Target: volume per atom of ScAl2BiO6 (I-42m) equal to 9.7 Å³, within 0.1 Å³. The pressure needed is found from PBEsol calculations in GPAW. Calculations can be carried out at 0, 4, 8 and 16 GPa and at no other settings.

At 0 GPa, 10.1 Å³ is obtained. Result so far: too high. It is known that pressure lowers the volume per atom. Accordingly, 4 GPa was run next and gave 9.9 Å³. By a straight line through the two latest results, the target lies at about 8.0 GPa. The run at 8 GPa, nearest to it, gives 9.7 Å³. The result lies within the tolerance of the target, so the search was ended after three runs.

The runs described above are tabulated below in order of execution.

```
pressure (GPa)	volume per atom (Å³)
0	10.1
4	9.9
8	9.7
```